One at a time, 9 crystals of space group F-43m are calculated with PBEsol in VASP 6.6.1 until one gives an effective hole mass of 0.920 mₑ within 0.030 mₑ. Previously calculated values of the minimum direct gap for all candidates are collected in the table that follows.

```
candidate   minimum direct gap (eV)
MgZnAl4Te8                    0.817
MgZnAl4O8                     4.421
BaHfTiSnO6                    2.515
Si7GeC8                       1.329
MgSc4ZnSe8                    0.422
Mg4HfSiO8                     4.314
KLaNbBiO6                     0.620
LiLu4ScS8                     1.955
Cu8SeSO2                      1.179
```

Among crystals of space group F-43m, a larger minimum direct gap has mostly gone with a larger effective hole mass in earlier results. The choice of candidates follows this trend. First in line is Si7GeC8, with an effective hole mass of 0.512 mₑ. A larger minimum direct gap is needed, and BaHfTiSnO6 (2.515 eV) is calculated next, returning 0.819 mₑ. Next is Mg4HfSiO8, whose minimum direct gap of 4.314 eV is larger. Its result is 2.658 mₑ. Combining the completed calculations with the search criterion places the minimum direct gap of the sought crystal between 2.515 eV and 4.314 eV. None of the untested candidates lies within this window. Among the crystals computed so far, BaHfTiSnO6 came closest, with 0.819 mₑ.